For Al2Se2BrCl (Pmm2), I look for the biaxial strain in the (001) plane at which the mean nearest-neighbour distance comes to 2.455 Å, within 0.002 Å, using PBE+D3(BJ) in VASP 6.6.1. I can run the calculations at -2.4, -1.2, 0, +1.2 and +2.4 % and at no other settings.

The first run, at 0 %, gives 2.463 Å.

The value so far is too high. Since stretching a crystal usually moves its atoms apart, I move to -1.2 %, which gives 2.456 Å.

That is within the tolerance, and the search stops here.